## Share of Y replaced by Hf required for a target lattice parameter a in YB2 (P6/mmm)

At which share of Y replaced by Hf does YB2 (P6/mmm) have a lattice parameter a of 3.274 Å, within 0.007 Å? This is determined with PBEsol calculations in VASP. Permitted settings for the runs are 0, 33.3, 66.7 and 100 %. Intermediate values are not available.

Run 1 is at 33.3 %: 3.225 Å. The value is below target. To find the direction, the next run is at 66.7 %: 3.176 Å. Wrong direction. A run at 0 %, on the other side, gives 3.274 Å. This is close enough to 3.274 Å. The search is complete.

For reference, the runs described above are tabulated below in chronological order.

| share replaced (%) | a (Å) |
|---|---|
| 33.3 | 3.225 |
| 66.7 | 3.176 |
| 0 | 3.274 |